At which share of In replaced by Sc does GaInO3 (P6_3/mmc) have a lattice parameter a of 3.326 Å, within 0.002 Å? We answer this question with PBEsol calculations in the unnamed code. Our runs are limited to the settings 0, 25, 50, 75 and 100 %.

We begin with a run at 75 %, which gives 3.299 Å.
This is too low, and one run does not show which way to move, so we make a second run at 100 %. It gives 3.286 Å.
From a linear estimate based on the last two runs, we expect the target near 23 %. We run at 25 %, the closest available setting, and obtain 3.317 Å.
We fit a straight line to the last two runs and find the target at roughly 3 %. Running at 0 %, the nearest available setting, gives 3.326 Å.
This meets the target of 3.326 Å within the tolerance, and the search finishes after four runs.

To keep track of the steps, the table below sets out every run in the order in which it happens.

| share replaced (%) | a (Å) |
|---|---|
| 75 | 3.299 |
| 100 | 3.286 |
| 25 | 3.317 |
| 0 | 3.326 |